The target is a minimum direct gap of 0.88 eV for B2SbAs (P-4m2), with a tolerance of 0.01 eV. The setting to be varied is the biaxial strain in the (001) plane. All runs use PBE in FLEUR. Only the settings -2, -1, 0, +1 and +2 % can be computed. Values between them are not available.

A first calculation at −1 % yields 0.95 eV. The result lies too high. A single run cannot tell us the direction. A second run at 0 % gives 0.91 eV.

Drawing a straight line through the last two points, we expect the target near +0.8 %. The run at +1 %, the nearest setting, gives 0.88 eV. The target of 0.88 eV is thus met. The search required three runs.